The question addressed here is which of 8 films that contain iodine has an ionisation energy of 5.2 eV, within 0.1 eV. The ionisation energy is calculated for one candidate at a time with PBE in ABINIT.

For each candidate the band gap is known from prior calculations, as set out below.

```
candidate	crystal structure	film	band gap (eV)
LiI(110)	–	11 Å, I at the surface	3.59
TlI(001)	rock salt	14.2 Å	2.50
KI(001)	rock salt	10.8 Å	3.91
Li5I3Cl2(110)	–	11 Å, Cl at the surface	2.93
Mg2AsI(11-20)	R3m	4.5 Å	1.90
K3I2Br(10-10)	P-3m1	17.2 Å	3.17
Li5I3Br2(110)	–	11 Å, Br at the surface	3.26
Li5H2I3(110)	–	11 Å, H at the surface	2.71
```

The choice of candidates rests on earlier findings for films that contain iodine, according to which their band gaps and ionisation energies mostly increase together. The first calculation concerns LiI(110) and yields an ionisation energy of 5.8 eV. This result is too high, so a crystal with a smaller band gap is taken next: Li5I3Cl2(110), whose band gap is 2.93 eV. It gives 4.7 eV. Joining the last two results by a straight line indicates a band gap of roughly 3.23 eV for the target. The nearest remaining candidate is Li5I3Br2(110) (3.26 eV), which gives 5.3 eV. With this value the search is complete, as this crystal meets the requirement.